Identification of a crystal with a specified Debye temperature among crystals of four elements

The Debye temperature of 10 crystals of four elements is computed candidate by candidate at the PET-OMat-S level in UPET until a value of 235.8 K within 10.0 K is obtained. The following table gives the mean atomic mass of each candidate, which is known in advance.

```
candidate,structure,mean atomic mass (u)
Y2MgP2Br2,R3m,61
Mn2NiAgSb2,R3m,87
Sc4Au4GeSn3,P-43m,116
Li12WMoN8,P-4m2,22
Nb4Co4SiGe3,P-43m,71
Ag6WSiO8,R3,62
TiCrWN3,P3m1,54
Mg2Cd2Te3Se,Pmm2,92
AlGaPN,Pmn2_1,35
Al3In2Sb4P,R3m,83
```

Earlier results for crystals of four elements show that a higher mean atomic mass mostly goes with a lower Debye temperature, and this trend is used to guide the choice of candidates. Calculation of the first candidate, Mg2Cd2Te3Se, gives 177.9 K. The value falls short of the target, so a candidate with a lower mean atomic mass is chosen. For Al3In2Sb4P (83 u), 239.5 K is obtained. Al3In2Sb4P meets the target of 235.8 K with 239.5 K, after two runs.